Among 10 crystals that contain indium, we look for an elastic constant C12 of 49.5 GPa, within 4.0 GPa. One candidate at a time, LDA calculations in CP2K give the elastic constant C12. We start from the volume per atom of each candidate, which earlier calculations provide. These values appear in the table below.

```
candidate  structure  volume per atom (Å³)
In4As3P        P-43m                 26.93
Sc2InN3        P-3m1                 11.38
AlInSbAs        P3m1                 27.90
GaInSe3          R32                 22.95
In2Te5          I4/m                 32.84
InPO3            R3m                 11.38
GaInBi2        P-4m2                 33.52
AlIn3N4        P-43m                 13.82
AlInSbN          R3m                 20.83
GaInP2          P3m1                 22.26
```

Earlier results for crystals that contain indium show that those with a larger volume per atom mostly have a lower elastic constant C12. We use this to guide the choice.

1. Our first calculation, for InPO3, yields 57.9 GPa.
2. Too high, so we pick AlIn3N4, with a larger volume per atom of 13.82 Å³, and get 132.1 GPa.
3. AlIn3N4 moves the result away from the target, which shows the limits of the volume per atom as a guide. We need a lower result, so we take GaInBi2, with a larger volume per atom of 33.52 Å³. The calculation gives 23.4 GPa.
4. From the last two points, a straight line gave about 28.79 Å³ for the volume per atom at the target. AlInSbAs, with 27.90 Å³, was nearest among those left and gave 41.2 GPa.
5. Fitting a straight line to the last two results gives about 25.28 Å³ for the volume per atom. The closest candidate left is In4As3P (26.93 Å³), which yields 49.6 GPa.

This crystal meets the target of 49.5 GPa, so the search ends after five runs.